Among 10 sulfur-doped crystals, one with a change in volume per atom of 1.480 %, within 0.200 %, is sought. Calculations use PBE in VASP, for one candidate at a time. The distance to the site's neighbours of each candidate is known from earlier calculations. The values are listed below.

| candidate | crystal structure | defect | mean distance to neighbours (Å) |
|---|---|---|---|
| Si3Ge3N8 | R-3m | S-doped, cell of 28 atoms | 2.2094 |
| MgCdTe2 | P-4m2 | S-doped, cell of 32 atoms | 2.5731 |
| TaNO | P2_1/c | S-doped, cell of 24 atoms | 2.3634 |
| Cd2TeSe | R3m | S-doped, cell of 28 atoms | 2.6249 |
| SiGe3N4O2 | P1 | S-doped, cell of 30 atoms | 2.2923 |
| ZnO | zinc blende | S-doped, cell of 32 atoms | 2.2700 |
| Al2Ga4P3N3 | P3m1 | S-doped, cell of 36 atoms | 2.3808 |
| Ge2SiN4 | P2_1/m | S-doped, cell of 28 atoms | 2.2239 |
| Ga3AsPN | P3m1 | S-doped, cell of 24 atoms | 2.4412 |
| Sr2ZnP2 | Ibam | S-doped, cell of 30 atoms | 2.7426 |

Earlier work on sulfur-doped crystals shows a trend. A larger distance to the site's neighbours mostly comes with a smaller change in volume per atom. The next candidate is chosen with this in mind. First comes S-doped Cd2TeSe. Its result is -0.923 %. The result is too low. We turn to a smaller distance to the site's neighbours and choose S-doped Ga3AsPN (2.4412 Å). It yields 1.363 %. The crystal matches the target within the tolerance. The search ends.